### Searching crystals of two elements for a target maximum atomic spin moment

The task is to find, among 11 crystals of two elements, a crystal whose maximum atomic spin moment is 1.3 μB within 0.1 μB. Calculations with vdW-DF in SIESTA 5.4.2 treat one candidate after another. The geometries come from an earlier relaxation with PBEsol.

For each candidate, the density of states near the Fermi level is already known from previous calculations:

\begin{tabular}{lr}
\hline
candidate & DOS within 0.2 eV of the Fermi level (states/eV per atom) \\
\hline
FeCo (Cmmm) & 0.86 \\
Co2Pd (Immm) & 1.11 \\
CoCu3 (Pmm2) & 0.81 \\
AlNi7 (I4/mmm) & 1.25 \\
CoRu (R-3m) & 1.38 \\
CoNi6 (C2/m) & 1.31 \\
FeNi (P4/mmm) & 0.60 \\
CoSi (CsCl type) & 0.89 \\
CoRu (CsCl type) & 1.72 \\
Fe3Ni (Cu3Au type) & 1.35 \\
Ag6Mo (Fm-3m) & 0.49 \\
\hline
\end{tabular}

Within crystals of two elements, earlier results link a higher density of states near the Fermi level to a smaller maximum atomic spin moment in most cases. This points the search to the next candidate.

Starting with Fe3Ni, we obtain a maximum atomic spin moment of 2.1 μB. The result is above the target. We turn to CoRu (CsCl type), whose density of states near the Fermi level is higher at 1.72 states/eV per atom, and obtain 1.3 μB. Its value matches the target of 1.3 μB within the tolerance, so this is the crystal the search looked for.